### Which of the cadmium-doped crystals has the wanted substitution energy

We search 9 cadmium-doped crystals for a substitution energy of 7.222 eV, allowing 0.200 eV. The candidates are calculated one after another with PBE, using Quantum ESPRESSO. From earlier calculations we know the change in volume per atom of each candidate. These values are collected below.

```
candidate  crystal structure                      defect  change in volume (%)
Zn6SeS5                 P3m1  Cd-doped, cell of 36 atoms                   1.5
AlGaIn2O6                 R3  Cd-doped, cell of 40 atoms                   4.7
ScAlO3                   R3c  Cd-doped, cell of 40 atoms                   4.8
AlCuS2                 I-42d  Cd-doped, cell of 32 atoms                   3.1
ZnAl3             Cu3Au type  Cd-doped, cell of 32 atoms                   1.3
Al2AsP                   R3m  Cd-doped, cell of 32 atoms                   1.2
Ti2GaAs3               P-6m2  Cd-doped, cell of 24 atoms                  -1.5
Ru3Re               P6_3/mmc  Cd-doped, cell of 24 atoms                   1.3
AlN              zinc blende  Cd-doped, cell of 54 atoms                   1.7
```

The choice is guided by earlier results for cadmium-doped crystals, in which a larger change in volume per atom mostly comes with a higher substitution energy.

For the first candidate, Cd-doped AlGaIn2O6, the calculation gives 6.492 eV. To bring the value up, we pick a crystal whose change in volume per atom is larger: Cd-doped ScAlO3, at 4.8 %. The result is 7.236 eV. Since this result lies within the tolerance, this crystal is the one sought.